# W2MoSe2S4 (single layer): setting the lattice parameter a by changing the share of S replaced by Te

For W2MoSe2S4 (single layer), the share of S replaced by Te is changed until the lattice parameter a is 3.241 Å, within 0.010 Å. All runs are done with PBEsol in VASP. Only the values 0, 25, 50, 75 and 100 % can be sampled in the calculations.

The search begins at 100 %, which gives 3.419 Å. Run one used the outermost setting, and the value came out too high. The remaining settings are all on one side. The search moved to 50 %. This run gave 3.301 Å. From a straight line through the last two points, the target lies at about 25 %. The run at 25 % gives 3.244 Å. This is within the tolerance of the target. The search ends here.

Below is the full list of runs, in the order in which they were made.

| share replaced (%) | a (Å) |
|---|---|
| 100 | 3.419 |
| 50 | 3.301 |
| 25 | 3.244 |